**Search among crystals that contain boron for a target formation energy**

Among 14 crystals that contain boron, one with a formation energy of -0.323 eV/atom, within 0.050 eV/atom, was sought. Each candidate was calculated in turn with PBEsol in VASP. The candidates, with their volume per atom from earlier calculations, were as follows.

```
candidate	volume per atom (Å³)
ScBN2 (Pmc2_1)	9.512
LiNiBC (P4/nmm)	10.721
MoB (I4_1/amd)	10.175
HfMnB (P-62m)	11.957
TiCrB3 (Cmcm)	8.555
Ga3BP3N (Amm2)	15.512
FeCoB2 (P2_1/m)	7.626
In2B3As4N (R3m)	15.869
B2SbN (P-4m2)	11.770
GaBSb2 (P3m1)	22.871
BSb (wurtzite)	17.867
GaBPN (Pmn2_1)	11.606
AlInB2N4 (Cm)	10.046
LaGeB12 (P4/mmm)	10.061
```

Among crystals that contain boron, earlier results had shown that the formation energy was mostly higher where the volume per atom was larger. The candidates were picked with this in mind.

For GaBSb2, the first candidate, the formation energy came out as 0.306 eV/atom. The result was too high. Next came In2B3As4N, with a smaller volume per atom of 15.869 Å³, which gave 0.172 eV/atom. Since the value exceeded the target, HfMnB, with its smaller volume per atom of 11.957 Å³, was taken next, giving -0.576 eV/atom. The value was below the target. A larger volume per atom was needed, and Ga3BP3N, at 15.512 Å³, gave -0.318 eV/atom. This one fell within the tolerance and was taken as the result of the search for -0.323 eV/atom.